The task: find, among 17 crystals that contain bismuth, a crystal whose effective hole mass is 0.601 mₑ, within 0.070 mₑ. Each candidate gets its own PBEsol calculation in VASP. The next table collects the minimum direct gap for each candidate, as found in earlier calculations.

```
candidate              minimum direct gap (eV)
ScAl2BiO6 (R32)                           2.48
Cs2LiBiBr6 (Fm-3m)                        3.24
GaBiO3 (Imma)                             1.79
Ca2Mg4Bi3Sb (P3m1)                        0.75
Al4Bi2SbAs (P-42m)                        0.30
TaRuBi (half-Heusler)                     0.89
LiBiO2 (R-3m)                             1.38
TaNbBi2O8 (Pm)                            2.52
Ca2Mg4Bi3P (P3m1)                         0.48
CsRbAgBiCl6 (F-43m)                       2.67
BiO2 (C2/c)                               1.26
HfCoBi (half-Heusler)                     1.44
Bi4INO4 (C2/m)                            0.32
TaBi2PO8 (P2/c)                           3.87
Rb2KBiF6 (Fm-3m)                          4.75
Ba2BiSbO6 (R-3)                           2.70
TlBiCl4 (Cmmm)                            1.58
```

Among crystals that contain bismuth, a larger minimum direct gap mostly goes with a larger effective hole mass, according to earlier results. This guides our next pick.

Our first choice, Al4Bi2SbAs, yields 0.066 mₑ.

Too low. A larger minimum direct gap should help, so we try HfCoBi (1.44 eV) and get 0.392 mₑ.

The last two results, on a straight line, place the target at a minimum direct gap near 2.17 eV. ScAl2BiO6 lies closest with 2.48 eV and gives 1.202 mₑ.

A linear estimate from the last two results points to a minimum direct gap of about 1.71 eV. We take GaBiO3, at 1.79 eV the closest remaining candidate, and obtain 1.175 mₑ.

The value is too high. Next comes TlBiCl4, whose minimum direct gap of 1.58 eV is smaller, and it gives 0.623 mₑ.

The result lies within the tolerance of the target, which makes this the crystal we seek.